We searched 13 crystals of space group P4/mmm that contain germanium for one with a volume per atom of 22.2 Å³, within 1.0 Å³. Each candidate was calculated in turn with PBE in GPAW 26.7.0.

For each candidate, the table gives the known mean atomic mass.

<table>
<tr><th>candidate</th><th>mean atomic mass (u)</th></tr>
<tr><td>YMn2Ge2C</td><td>59.3</td></tr>
<tr><td>Ti2Ge3SnO9</td><td>38.4</td></tr>
<tr><td>GeSb</td><td>97.2</td></tr>
<tr><td>TaNbGe2</td><td>104.8</td></tr>
<tr><td>HfNiGe5</td><td>85.8</td></tr>
<tr><td>LuIn2Ge</td><td>119.3</td></tr>
<tr><td>FeGe2</td><td>67.0</td></tr>
<tr><td>TaWGe2</td><td>127.5</td></tr>
<tr><td>GeSiC2</td><td>31.2</td></tr>
<tr><td>WGeO4</td><td>53.4</td></tr>
<tr><td>Ca2AgGe</td><td>65.2</td></tr>
<tr><td>CsRbGe2Br6</td><td>84.3</td></tr>
<tr><td>RbGeIBr2</td><td>89.0</td></tr>
</table>

Among crystals of space group P4/mmm that contain germanium, a higher mean atomic mass mostly goes with a larger volume per atom, according to earlier results. This trend guided the search.

1. YMn2Ge2C was calculated first. It gives 14.0 Å³.
2. The result falls short of the target. HfNiGe5, with its higher mean atomic mass of 85.8 u, gives 17.7 Å³.
3. A straight line through the last two results points to a mean atomic mass near 118.0 u. The nearest candidate left is LuIn2Ge (119.3 u), and it gives 22.7 Å³.

This is the crystal that was sought.